The goal is a band gap of 5.69 eV for SiO2 (P4_12_12), within 0.01 eV. We look for the biaxial strain in the (110) plane that gives it. The runs use optB86b-vdW in VASP. One point on the geometry. The structures come from an earlier relaxation with LDA. Nothing between the listed points is computed. The available settings are 0, +1, +2 and +3 %.

At 0 %, the first run gives 5.74 eV.

With the extreme setting yielding an excessive value in the first run, the remaining candidates all lie on a single side. The subsequent calculation at +1 % returns 5.69 eV. This meets the target 5.69 eV within the tolerance. No more runs are needed.